A target Fermi velocity among crystals of space group Cmmm that contain molybdenum

The question is which of 14 crystals of space group Cmmm that contain molybdenum reaches a Fermi velocity of 4.08 ×10⁵ m/s, with a tolerance of 0.20 ×10⁵ m/s. LDA calculations in SIESTA test one candidate at a time. Already available for each candidate is its mean atomic mass, as follows.

\begin{tabular}{lr}
\hline
candidate & mean atomic mass (u) \\
\hline
NbMo3 & 95.19 \\
TiCo2Mo & 65.42 \\
HfMo2N & 96.10 \\
Co2WMo & 99.41 \\
TaMo3 & 117.20 \\
NbMo & 94.43 \\
WMo & 139.90 \\
AlCo2Mo & 60.20 \\
AgMo & 101.91 \\
TiMo3 & 83.93 \\
AlMo & 61.47 \\
TaCo2Mo & 98.69 \\
TaMo & 138.45 \\
NbCo2Mo & 76.68 \\
\hline
\end{tabular}

Within crystals of space group Cmmm that contain molybdenum, mean atomic mass and Fermi velocity mostly rise together in earlier results, with a higher mean atomic mass giving a higher Fermi velocity. This guides which candidate comes next.

The first candidate is TaMo, and its Fermi velocity comes out as 7.39 ×10⁵ m/s.

Since the value is too high, NbMo follows, with its lower mean atomic mass of 94.43 u. The result is 8.17 ×10⁵ m/s.

NbMo goes the wrong way, which shows that mean atomic mass is not all that matters. The search continues from here. Since the value is too high, AlCo2Mo follows, with its lower mean atomic mass of 60.20 u. The result is 2.76 ×10⁵ m/s.

By a straight line through the last two results, the target lies at a mean atomic mass of roughly 68.55 u. Next is TiCo2Mo (65.42 u), with a result of 3.45 ×10⁵ m/s.

The last two results, joined by a straight line, suggest a mean atomic mass of about 70.19 u. Among the remaining crystals, NbCo2Mo at 76.68 u is closest. It gives 4.09 ×10⁵ m/s.

This crystal meets the target within the tolerance, which ends the search.